In this example we wanted to know at which pressure the minimum direct gap of BaAg2GeS4 (I-42m) reached 0.84 eV, within 0.02 eV. We answered this with PBE calculations in the unnamed plane-wave code. We could only run calculations at 0, 0.3, 0.7, 1.5, 3, 5, 7.5 and 10 GPa, so we limited the search to these settings.

As a starting point we chose 0 GPa. The result was 1.22 eV. We had started at one end of the range, and the result there was already too high. Because no setting lay further out on that side, the search could only continue in the other direction. The next run used 3 GPa and returned 1.01 eV. From the last two points, a straight line gave about 5.43 GPa for the target. The nearest available setting was 5 GPa. It gave 0.92 eV. We drew a straight line through the last two results. It crossed the target at about 6.78 GPa, so we ran the nearest available setting, 7.5 GPa, and got 0.83 eV. Since this was close enough to the target of 0.84 eV, no further runs were needed.